**Pressure and the volume per atom of NbBi2O6 (Pbca): locating a target value**

The task is to find the pressure at which NbBi2O6 (Pbca) has a volume per atom of 13.375 Å³. A deviation of 0.100 Å³ is allowed. Each run is a calculation with CHGNet 0.3.0, done in the chgnet package. Calculations are available only at 0, 5, 10 and 20 GPa.

We start at 0 GPa. The result is 14.503 Å³.

The value so far is too high. We know that pressure lowers the volume per atom. So the next setting is 10 GPa, on the side this points to. It gives 12.567 Å³.

A linear estimate from the last two runs gives about 5.8 GPa. The nearest available setting is 5 GPa. There we get 13.422 Å³.

The result lies within the tolerance. We are done after three runs.